For a set of 10 crystals that contain cadmium, a candidate with a mean nearest-neighbour distance of 2.1238 Å, within 0.0300 Å, was sought. The calculations were performed with VASP 6.6.1 and r2SCAN, one candidate at a time. For each candidate, the mean atomic mass is already known and is given in the table below.

| candidate | structure | mean atomic mass (u) |
|---|---|---|
| CdSnP2 | P-4m2 | 73.3 |
| Cr2CdSe4 | spinel | 76.0 |
| Sc2Al3InCd3O12 | Cm | 38.8 |
| Cd4HgSe5 | Imm2 | 104.5 |
| Cd6SeS5 | P3m1 | 76.1 |
| Cd4Te3Se | R3m | 113.9 |
| LuCd | CsCl type | 143.7 |
| Na2CdSiO4 | C222_1 | 31.3 |
| Cd2HgF6 | P-3m1 | 59.9 |
| CdPbSe2 | I4/mcm | 119.4 |

The choice of the next candidate was based on earlier results for crystals that contain cadmium, according to which a higher mean atomic mass is mostly accompanied by a larger mean nearest-neighbour distance. A value of 1.8637 Å was obtained for the first candidate, Na2CdSiO4. Since the value fell short of the target, Cd2HgF6, with a higher mean atomic mass of 59.9 u, was calculated next, yielding 2.3382 Å. A straight line through the last two results put the target at a mean atomic mass of about 47.0 u. Of the candidates left, Sc2Al3InCd3O12 came nearest, at 38.8 u, and gave 1.9798 Å. The search was ended without a match after three runs. From the results obtained and the rule used to guide the search, the wanted crystal would be expected to have a mean atomic mass between 38.8 u and 59.9 u, but none of the untried candidates falls within this interval. The closest value was found for Sc2Al3InCd3O12, at 1.9798 Å.